We search 8 crystals of space group P3m1 that contain selenium for an effective hole mass of 0.338 mₑ, within 0.010 mₑ, calculating one candidate after another with r2SCAN in VASP. Before these calculations, the structures had been relaxed with PBEsol.

For each candidate, the band gap is already known from earlier calculations, as listed here.

```json
[
  {"candidate": "ZnBeTeSe", "band gap (eV)": 1.91},
  {"candidate": "Zn2TeSe", "band gap (eV)": 1.07},
  {"candidate": "Mg3Cd3SeS5", "band gap (eV)": 2.23},
  {"candidate": "Cd2HgSeS2", "band gap (eV)": 0.43},
  {"candidate": "Mg8SeS7", "band gap (eV)": 3.45},
  {"candidate": "Pb2SeS", "band gap (eV)": 1.44},
  {"candidate": "Zn6Te5Se", "band gap (eV)": 1.22},
  {"candidate": "Zn2Cd4Se3S3", "band gap (eV)": 1.24}
]
```

In earlier results for crystals of space group P3m1 that contain selenium, the effective hole mass was mostly larger where the band gap was larger. This tells us which candidate to try next.

First up is Zn2Cd4Se3S3, which gives 0.390 mₑ. Too high, which points to a smaller band gap. Zn2TeSe, at 1.07 eV, gives 0.280 mₑ. Below the target, so a larger band gap is next: Zn6Te5Se with 1.22 eV. Result: 0.287 mₑ. So here is where the search ends. Going by the results so far and the rule we searched with, the crystal we want should have a band gap between 1.22 eV and 1.24 eV. None of the untried candidates falls in that window. The closest we got was Zn6Te5Se, at 0.287 mₑ.